Selecting from films with (001) faces by electron affinity

Calculations with PBE in GPAW are used to search 12 films with (001) faces. The target is an electron affinity of 5.104 eV, with a tolerance of 0.090 eV. One candidate is calculated at a time.

Each candidate's band gap is available from earlier calculations. These values appear in the table that follows.

```
candidate      crystal structure                     film  band gap (eV)
TlBr(001)              rock salt                   13.5 Å          2.657
ScTaO4(001)                 P2/c                   10.3 Å          3.305
KF(001)                rock salt                   13.5 Å          5.174
BiVO4(001)                I4_1/a                   11.8 Å          2.227
AlGaS3(001)                 C2/m                    6.9 Å          1.874
Hf5Se2O8(001)                  –  13 Å, Se at the surface          2.174
CeO2(001)               I4_1/amd                    5.9 Å          1.316
Si2GeN4(001)              P2_1/m                   13.6 Å          1.461
Ge(001)                  diamond         14.4 Å, H-capped          0.552
V4GaS8(001)                F-43m                    4.9 Å          0.150
Ti3S2O4(001)                   –    7 Å, S at the surface          1.116
TiO2(001)               P4_2/mnm                    5.9 Å          2.724
```

For films with (001) faces, earlier results indicate that the band gap and the electron affinity tend to move in opposite directions. This informs which candidate to try. The search starts with Ge(001), which gives 4.031 eV. This is too low. The next candidate should have a smaller band gap. We take V4GaS8(001), with a band gap of 0.150 eV. It gives 5.102 eV. This crystal meets the requirement, and the search ends.